## Finding a crystal with a target maximum atomic spin moment among films with (110) faces that contain oxygen

This section describes a search among 9 films with (110) faces that contain oxygen for a maximum atomic spin moment of 1.320 μB, within a tolerance of 0.200 μB. Each candidate was calculated in turn with PBE as implemented in the unnamed plane-wave code.

The following table lists the mean nearest-neighbour distance of each candidate, taken from earlier calculations.

```
candidate          crystal structure                    film  mean nearest-neighbour distance (Å)
SrEuO2(110)                   P4/mmm                   5.1 Å                               2.3888
Hf3V3Se4O8(110)                    –  7 Å, Se at the surface                               2.0453
HfVO4(110)                         –   7 Å, O at the surface                               1.8840
Hf3V3S4O8(110)                     –   7 Å, S at the surface                               2.0043
TiTaO4(110)                   I4_1md                   7.1 Å                               1.9121
Cu2P2O7(110)                    C2/m                  15.6 Å                               1.6126
Na5La3Dy2O10(110)                  –  8 Å, Dy at the surface                               2.2535
Na5La3Sm2O10(110)                  –  8 Å, Sm at the surface                               2.2760
MnZn2CdO4(110)                     –  9 Å, Mn at the surface                               2.1521
```

In earlier results for films with (110) faces that contain oxygen, the mean nearest-neighbour distance and the maximum atomic spin moment mostly rise together, so that a larger mean nearest-neighbour distance goes with a larger maximum atomic spin moment. We use this to pick candidates.

The search begins with MnZn2CdO4(110). Its maximum atomic spin moment is 3.981 μB.

This is above the target, so we turned to HfVO4(110), whose mean nearest-neighbour distance of 1.8840 Å is smaller. Its result is 1.287 μB.

With this result, the crystal is identified after two runs.